## Adjusting strain along [0001] under uniaxial stress to reach a chosen uniaxial stress in TiNi9Mo2 (R3m)

Target: a uniaxial stress of 1.328 GPa for TiNi9Mo2 (R3m), within 0.300 GPa. To get there, the strain along [0001] under uniaxial stress is changed and each run is calculated in UPET 0.3.1 with PET-OMat-S. The available settings are -1, -0.5, +0.5 and +1 %, and no others can be run.

First run at -1 %: -2.690 GPa. So far the value is too low. Known from physics: more stretching needs more tensile stress. Next run uses -0.5 % and gives -1.349 GPa. On a linear estimate the target lies at about +0.50 %. The closest setting that can be run is +0.5 %: 1.277 GPa. That is within the tolerance of the target, so the search stops here.